## A search by lattice parameter a among crystals of space group R3 that contain molybdenum

The task: among 11 crystals of space group R3 that contain molybdenum, find a crystal with a lattice parameter a of 7.82 Å, within 0.09 Å. MACE 0.3.16 with MACE-MPA-0 calculates one candidate after another. We start from the mean atomic mass of each candidate, which the table gives:

| candidate | mean atomic mass (u) |
|---|---|
| Ti3MoGe4 | 66.26 |
| ZrHf3WMoN6 | 82.54 |
| Fe3MoGe4 | 69.25 |
| Zr3GaMo3Sn | 93.74 |
| Co3MoGe4 | 70.41 |
| NbV2MoS6 | 48.31 |
| Li2TiMoO6 | 25.37 |
| Ta3CoW2Mo3 | 139.70 |
| Li2MoSnO6 | 32.45 |
| NaLiZrMoO6 | 31.31 |
| WMoN2 | 76.95 |

Earlier results for crystals of space group R3 that contain molybdenum show that those with a higher mean atomic mass mostly have a larger lattice parameter a, and this guides the choice of the next candidate. We begin with Co3MoGe4 and obtain 6.70 Å. This is too low, so the next candidate has a higher mean atomic mass: Zr3GaMo3Sn, with 93.74 u. It gives 7.41 Å. The value falls short, so the search moves to a higher mean atomic mass. Ta3CoW2Mo3, at 139.70 u, returns 7.76 Å. With this result, the search has found the crystal it needs.